### Finding the biaxial strain in the (0001) plane at which Al2CdSnO6 (P-3m1) reaches a target volume per atom

To locate the biaxial strain in the (0001) plane at which Al2CdSnO6 (P-3m1) attains a volume per atom of 11.814 Å³ within 0.005 Å³, we performed rev-vdW-DF2 calculations in VASP 6.6.1 at several settings. Only the settings -1.5, -0.75, 0, +0.75 and +1.5 % are admissible in the runs, which means that the search proceeds over these values alone.

We begin at +0.75 %, where the calculation yields 11.694 Å³. Since the value is too low and a single point cannot indicate which way to proceed, a second run at 0 % follows. It gives 11.768 Å³. Fitting a straight line to the last two results suggests a setting of about -0.47 %. The run at -0.75 %, which is closest to this estimate, gives 11.816 Å³. The target of 11.814 Å³ is thus met within the tolerance, which concludes the search.

The following table gives every run of the procedure in the sequence in which it was performed.

| strain (%) | volume per atom (Å³) |
|---|---|
| 0.75 | 11.694 |
| 0 | 11.768 |
| -0.75 | 11.816 |